The question is which of 8 crystals of space group P4/nmm has a band gap of 7.5 eV, within 0.1 eV. We calculate the band gap with G0W0@PBE in VASP, one candidate at a time. One thing to keep in mind: the structures were relaxed beforehand with a different method, PBE+D3(BJ). Here's the mean atomic mass of each candidate, known before we start.

\begin{tabular}{lr}
\hline
candidate & mean atomic mass (u) \\
\hline
BiIO & 117.29 \\
BaO & 76.66 \\
CuBr & 71.72 \\
BiBrO & 101.63 \\
PbO & 111.60 \\
BiClO & 86.81 \\
Bi2Te2O & 137.83 \\
LiHO & 7.98 \\
\hline
\end{tabular}

Among crystals of space group P4/nmm, a higher mean atomic mass has mostly gone with a smaller band gap in earlier results, so we can use the mean atomic mass as a guide.

1. We start with Bi2Te2O, and its band gap comes out at 0.9 eV.
2. We're under the target, so the next candidate should have a lower mean atomic mass. LiHO has 7.98 u, and it comes out at 7.5 eV.

That is within the tolerance, so this crystal is the one we were looking for, found after two runs.